## Exercise: choosing among crystals that contain calcium by density

Find, among 15 crystals that contain calcium, one with a density of 6.90 g/cm³ within 0.20 g/cm³. Each candidate is calculated in turn with SevenNet-0 in SevenNet. Each candidate's mean atomic mass is available from the start:

```
candidate   structure  mean atomic mass (u)
CaTiSnPbO6      F-43m                 50.98
Ca2SbPO6        Fm-3m                 32.89
CaZrIn3Sn3       P4mm                103.99
SrCaTiSnO6        I-4                 39.03
BaCaO2          P-6m2                 52.35
CaTa2SnO7        Imma                 57.52
Ca2NbBiO6        Amm2                 47.80
Ca4SbAsSe        P3m1                 62.28
CaAl2Si2        P-3m1                 30.04
CaMgO2           R-3m                 24.10
SrCaGe2O6      P4/mmm                 36.90
BaCaRu2O6        Amm2                 47.55
BaCaF4           R-3m                 42.23
CaBe3O4          Amm2                 16.39
Ca4OF6       P4_2/nmc                 26.39
```

For crystals that contain calcium, earlier results show that those with a higher mean atomic mass mostly have a higher density, so the choice follows mean atomic mass. Candidate 1 is Ca4SbAsSe, which gives 3.11 g/cm³. The result is below the target, so we move to a higher mean atomic mass and take CaZrIn3Sn3, at 103.99 u. Result: 6.81 g/cm³. Its value matches 6.90 g/cm³ within the tolerance, so this is the crystal looked for.